Searching crystals that contain scandium for a wanted density

We have 11 crystals that contain scandium. We want one with a density of 4.1 g/cm³, give or take 0.1 g/cm³. Each candidate is calculated in turn, using PET-MAD-S 1.6 in UPET 0.3.1.

The table below lists the mean atomic mass of each candidate. These values are already known.

| candidate | mean atomic mass (u) |
|---|---|
| LaScSi2O7 (C2) | 32 |
| ScAlIn4As2N4 (P3m1) | 61 |
| ScInN2 (Pmmm) | 47 |
| YScGaN3 (P3m1) | 41 |
| YScAl3GaN6 (C2) | 31 |
| Sc5InN6 (Cmmm) | 35 |
| Na2LiSc3N3Cl3 (Cm) | 28 |
| Sc2AlGaN4 (Imm2) | 30 |
| ScHfRu2 (P4/mmm) | 106 |
| ScVSi2 (Pmn2_1) | 38 |
| Sc2TaAsN4 (P-6m2) | 50 |

In earlier results for crystals that contain scandium, mean atomic mass and density mostly rise together. So we pick candidates by their mean atomic mass.

Candidate one is Sc2TaAsN4, with a result of 7.5 g/cm³. Too high, so the next pick has a lower mean atomic mass. That is Na2LiSc3N3Cl3, at 28 u, and it comes out at 3.0 g/cm³. A linear estimate from the last two results points to a mean atomic mass near 33 u. The closest remaining candidate is LaScSi2O7, with 32 u. Its result is 4.2 g/cm³. That is our crystal. In total we made three runs.